### Adjusting pressure to reach a target volume per atom in MgO (rock salt)

At which pressure does MgO (rock salt) have a volume per atom of 9.018 Å³, to within 0.030 Å³? Calculations with PET-OMat-S+D3(BJ) in UPET are used to answer this. At present, the calculations can be carried out at 0, 3, 6 and 12 GPa only.

The search begins at 0 GPa, which gives 9.336 Å³. The value so far is too high. Because pressure lowers the volume per atom, the next run uses 6 GPa, which gives 9.000 Å³. That is close enough to 9.018 Å³, and the search stops after two runs. An interpolation between the runs gives about 5.68 GPa for exactly 9.018 Å³.